Progress report: pressure and the mean nearest-neighbour distance of WMo3Se2S6 (Cm)

The aim of this search is the pressure that brings the mean nearest-neighbour distance of WMo3Se2S6 (Cm) to 2.407 Å within 0.001 Å. All runs use LDA in SIESTA. I can only run calculations at the following settings: 0, 1.5, 3 and 6 GPa.

My first calculation was at 0 GPa. The result is 2.411 Å. The value so far was too high. Since pressure usually brings the atoms closer together, I moved to 3 GPa, on the side this points to, and obtained 2.403 Å. On a linear estimate through the last two runs, the target lies at about 1.5 GPa. I used 1.5 GPa, the nearest available, and obtained 2.407 Å. This meets the target within the tolerance, so I concluded the search after three runs.